## Searching among crystals of space group R3m that contain selenium for a given elastic constant C33

The search looks among 9 crystals of space group R3m that contain selenium for one with an elastic constant C33 of 51.42 GPa, to within 1.00 GPa. Candidates are calculated one after the other with PBEsol in the unnamed code. The candidates and their mean nearest-neighbour distance, as found in earlier calculations, are as follows.

```
candidate    mean nearest-neighbour distance (Å)
GaCdSbSe                                   2.555
Hg2TeSe                                    2.695
Be4CdSe2S3                                 2.152
Zn2CdHgSe4                                 2.507
Zn4CdTeSe4                                 2.482
Pb4Te3Se                                   3.067
Mg2Zn2Te3Se                                2.618
Cd5Se4S                                    2.598
Cd4HgTe3Se2                                2.709
```

Earlier results for crystals of space group R3m that contain selenium show that those with a larger mean nearest-neighbour distance mostly have a lower elastic constant C33. This guides the choice of the next candidate. For the first candidate, Be4CdSe2S3, the result is 183.49 GPa. That is too high, so a crystal with a larger mean nearest-neighbour distance comes next: Pb4Te3Se, whose mean nearest-neighbour distance is 3.067 Å. It gives 51.33 GPa. With this result the target is met, and the search among the crystals is complete.